### Target band gap within crystals that contain bismuth

We want a crystal with a band gap of 1.87 eV, within 0.09 eV, from a list of 11 crystals that contain bismuth. Method: PBEsol, program: GPAW 26.7.0, one candidate per run. Earlier calculations give the mean nearest-neighbour distance for all candidates, collected in this table.

| candidate | mean nearest-neighbour distance (Å) |
|---|---|
| Ba2TaBiSe6 (Fm-3m) | 2.7958 |
| Rb2AgBiF6 (Fm-3m) | 2.4594 |
| B3BiSbAs (P3m1) | 2.1726 |
| AuBiSe4 (P2/m) | 2.5553 |
| ScBiO3 (R3m) | 2.0461 |
| AlGaBiAs (I2_12_12_1) | 2.5414 |
| Ag3BiO3 (R3c) | 2.0951 |
| YBi3Se4 (Pm-3m) | 3.0056 |
| LiBiSe2 (P4mm) | 2.6900 |
| SnBi2Se4 (I-4m2) | 2.9104 |
| NaZr2BiO6 (P4/mmm) | 2.2026 |

For crystals that contain bismuth, past results show mean nearest-neighbour distance and band gap mostly moving in opposite directions: a larger mean nearest-neighbour distance, a smaller band gap. That steers the search.

Starting with ScBiO3: 2.78 eV. The last result is above the target, so the search moves to a larger mean nearest-neighbour distance. NaZr2BiO6, with 2.2026 Å, gives 1.89 eV. So this crystal is the one the search was after. Done after two runs.